Controlling the density of CaO (rock salt) with the pressure

We want to find the pressure at which the density of CaO (rock salt) reaches 3.794 g/cm³, within 0.020 g/cm³. To answer this, we run rigid-ion Morse calculations in LAMMPS. The settings open to us are limited to 0, 4, 8, 12 and 16 GPa, so only these can be considered.

A first run at 0 GPa gives a value of 3.421 g/cm³. We know that pressure raises the density. With the current value too low, this points to 4 GPa as the next setting, and the run there gives 3.528 g/cm³.

We moved in the right direction but did not go far enough. The next run is at 8 GPa, further on, and gives 3.623 g/cm³. A straight line through the last two runs reaches the target at about 15.2 GPa. The nearest setting available is 16 GPa, which gives 3.786 g/cm³. Since this falls within the tolerance, the search ends after four runs.

To close, the runs are set out below in the sequence in which they were done.

| pressure (GPa) | density (g/cm³) |
|---|---|
| 0 | 3.421 |
| 4 | 3.528 |
| 8 | 3.623 |
| 16 | 3.786 |